Selecting crystals of space group P4/mmm that contain silicon by shear modulus

This entry seeks, among 9 crystals of space group P4/mmm that contain silicon, one with a shear modulus of 66.18 GPa, within 3.00 GPa. The shear modulus is calculated for one candidate at a time with PET-OMat-S in UPET.

The table lists the volume per atom for each candidate, known from earlier calculations.

| candidate | volume per atom (Å³) |
|---|---|
| TiTaSi2 | 16.831 |
| PdPtSi2 | 14.399 |
| Ta2VMoSi8 | 13.994 |
| W2SiN | 13.198 |
| HfTaSi2 | 18.022 |
| HfVSiC | 14.360 |
| Fe2Ni2Ir5Si | 13.053 |
| HfCo2Si | 12.938 |
| ZrTaSi2 | 18.224 |

In earlier results for crystals of space group P4/mmm that contain silicon, crystals whose volume per atom is larger mostly had a lower shear modulus. The search follows this rule within the family.

1. For TiTaSi2, the first candidate, the calculation gives 40.62 GPa.
2. The value is below the target. A candidate with a smaller volume per atom, PdPtSi2 at 14.399 Å³, gives 6.71 GPa.
3. Against expectation, the result for PdPtSi2 moves away from the target, so volume per atom is not the only influence. Since the result falls short of the target, HfCo2Si follows, its volume per atom being smaller at 12.938 Å³. The result is 65.50 GPa.

This crystal matches the target of 66.18 GPa and is the one that was looked for. The search ends after three runs.